The mean nearest-neighbour distance of WMoTe4 (P-6m2) as a function of biaxial strain in the (0001) plane: locating the target

This part of the work searches over biaxial strain in the (0001) plane for WMoTe4 (P-6m2) until its mean nearest-neighbour distance matches 2.796 Å to within 0.001 Å, using optB88-vdW calculations in SIESTA. We can carry out the calculations at 0, +1, +2 and +3 %, and at no other settings.

At 0 %, the starting point, the result is 2.772 Å. So far the result is too low. Since stretching a crystal usually moves its atoms apart, we moved to +2 % next, and that gave 2.787 Å. The linear estimate from the two most recent runs is about +3.2 %, so we went to the nearest available setting, +3 %. That gives 2.796 Å. This meets the target of 2.796 Å within the tolerance, and the search is finished.